Screening crystals of space group P-3m1 for a given density

Which of 9 crystals of space group P-3m1 has a density of 7.9 g/cm³, within 0.2 g/cm³? The density is calculated with PET-MAD-S 1.6 in UPET 0.3.1, one candidate at a time.

The candidates and their known mean atomic masses:

\begin{tabular}{lr}
\hline
candidate & mean atomic mass (u) \\
\hline
Al2InN3 & 35.1 \\
Al3Pd2 & 58.8 \\
MgZnO2 & 30.4 \\
AgAu2 & 167.3 \\
AlIn2N3 & 49.8 \\
SrAl2Si2 & 39.6 \\
AlGaRh2 & 75.6 \\
ZrTa2C3 & 81.5 \\
InAg3 & 109.6 \\
\hline
\end{tabular}

Earlier results for crystals of space group P-3m1 show that those with a higher mean atomic mass mostly have a higher density. This guides the choice of candidates.

The calculation for SrAl2Si2 comes first and yields 2.9 g/cm³. This is too low, so the next candidate has a higher mean atomic mass: ZrTa2C3, with 81.5 u. It gives 11.5 g/cm³. A straight line through the last two results puts the target at a mean atomic mass of about 64.0 u. Of the remaining candidates, Al3Pd2 comes nearest (58.8 u) and gives 6.1 g/cm³. A straight line through the two latest results gives a mean atomic mass of about 66.4 u. AlGaRh2 comes nearest with 75.6 u, and its result is 9.4 g/cm³. Outcome: no crystal found. Taken together, the results and the search rule put the expected mean atomic mass between 58.8 u and 75.6 u. None of the candidates not yet computed falls in this interval. Closest value obtained: 9.4 g/cm³, for AlGaRh2.